Using the strain along [1-100] under uniaxial stress to reach a given volume per atom for Ru (hcp)

For Ru (hcp), which strain along [1-100] under uniaxial stress gives a volume per atom of 13.98 Å³, to within 0.01 Å³? Calculations with optB88-vdW, run in VASP, will tell us. The set of available settings is limited to 0, +1.2, +2.4 and +3.6 %.

A first run at 0 % yields 13.80 Å³.

The value so far is too low. Since stretching a crystal usually gives it more volume, the next setting should be +2.4 %, which gives 13.98 Å³.

The target of 13.98 Å³ is met within the tolerance, and the search ends here.